The search covers 15 crystals of four elements. Its aim is a mean nearest-neighbour distance of 2.3604 Å, within 0.0300 Å. Each step is one calculation with SevenNet-l3i5+D3(BJ) in SevenNet. The table gives the known mean atomic mass for every candidate.

```
candidate,mean atomic mass (u)
SiGePb2O8 (Pm),53.6
NdLu2YO6 (R32),67.9
Li2NbOF5 (P3_1),24.2
NaLaSn2O6 (P4/mmm),49.5
ZrSnSe3S (P3m1),79.8
AlGa2InSb4 (Cm),96.0
Al3In5As4P4 (Cm),67.4
B5SbAs2P2 (Imm2),38.8
Ba2ZrTiO6 (P4/mmm),51.0
Al3Ga2InN6 (P31m),34.9
YAgI2F2 (R3m),81.4
In2Cu2Se3S (C2),78.2
KZr2AlO6 (Amm2),34.5
Ge3SnSe4S4 (P1),65.1
RbNaTa2O6 (P4/mmm),56.6
```

For crystals of four elements, the mean atomic mass and the mean nearest-neighbour distance tend to rise together. A higher mean atomic mass usually means a larger mean nearest-neighbour distance. The search uses this pattern.

The first candidate is ZrSnSe3S. Its mean nearest-neighbour distance comes out as 2.6655 Å.

The target is lower. Hence RbNaTa2O6 is tried, whose mean atomic mass is lower at 56.6 u. Its value is 2.1557 Å.

The linear estimate from the last two results is a mean atomic mass of roughly 65.9 u. Ge3SnSe4S4, with 65.1 u, is the closest of those left, and its result is 2.3118 Å.

The last two results, joined by a straight line, suggest a mean atomic mass of about 67.7 u. Among those left, NdLu2YO6 (67.9 u) is closest, and it gives 2.1870 Å.

The calculation for NdLu2YO6 did not bring the target closer. Clearly the mean atomic mass does not decide alone. The search continues. A result that is too low calls for a higher mean atomic mass. The candidate In2Cu2Se3S has 78.2 u. It yields 2.3802 Å.

This crystal is the one that was looked for.